Calculations with PBE in VASP 6.6.1 were used to establish at which biaxial strain in the (001) plane the band gap of LaYAl2O6 (I-42m) comes to 3.782 eV, with a tolerance of 0.030 eV. No settings other than -3, -1.5, 0, +1.5 and +3 % are accessible in the calculations.

Starting at 0 % gave 3.680 eV.

Being below the target, this value calls for a second run to show which way to go. At +1.5 %, 3.773 eV was obtained.

The target of 3.782 eV is thereby met within the tolerance, and the search was stopped.